# Finding the pressure that gives ZnTe (zinc blende) the right elastic constant C12

To settle which pressure yields an elastic constant C12 of 48 GPa for ZnTe (zinc blende), within 1 GPa, a series of PBEsol calculations was run in Quantum ESPRESSO 7.5. Because runs can only be performed at 0, 1.5, 3 and 4.5 GPa, the question comes down to choosing among these settings.

The search begins at 4.5 GPa, where the result is 62 GPa. The search began at the edge of the range, where the result turned out too high. That narrowed the options to settings on one side only, and the following run, with 3 GPa, gives 55 GPa.

A linear estimate from the last two runs points to roughly 1.5 GPa, so the next run uses the nearest available setting, 1.5 GPa, and yields 48 GPa. This result is close enough to the target of 48 GPa, and the search stops.